### Screening crystals that contain chromium for a target Young's modulus

The target is a Young's modulus of 50.80 GPa, within 10.00 GPa, among 12 crystals that contain chromium. We evaluate the candidates singly with PET-OMat-S in UPET. Earlier calculations give the volume per atom of each candidate, as the table lists.

\begin{tabular}{lrr}
\hline
candidate & structure & volume per atom (Å³) \\
\hline
VCrN2 & Pmm2 & 8.3 \\
CrMoN2 & Pmm2 & 9.2 \\
CrCuSn2O6 & R3 & 11.8 \\
Cr3Mo3Sn2 & R32 & 15.3 \\
TiTaCrN3 & P-3m1 & 9.7 \\
CrNiB8 & P2/m & 7.4 \\
NbCr2Ga & Ama2 & 14.0 \\
CrMoCN & P-6m2 & 9.2 \\
CrReO4 & P-43m & 14.7 \\
CrMoC2S2 & P2/m & 13.4 \\
TiNbCrN3 & P-3m1 & 9.8 \\
CrNiP2 & P-3m1 & 12.6 \\
\hline
\end{tabular}

Earlier work on crystals that contain chromium shows the Young's modulus mostly falling as the volume per atom rises, so candidates with a larger volume per atom are expected to have a lower Young's modulus.

For TiTaCrN3, the first candidate, we obtain a Young's modulus of 300.73 GPa.

Since the value lies above the target, we choose a larger volume per atom and calculate CrMoC2S2 (13.4 Å³), which gives 201.31 GPa.

The result exceeds the target. We therefore pick CrReO4, whose volume per atom is larger at 14.7 Å³, and obtain 47.12 GPa.

That matches the target of 50.80 GPa, and the search stops after three runs.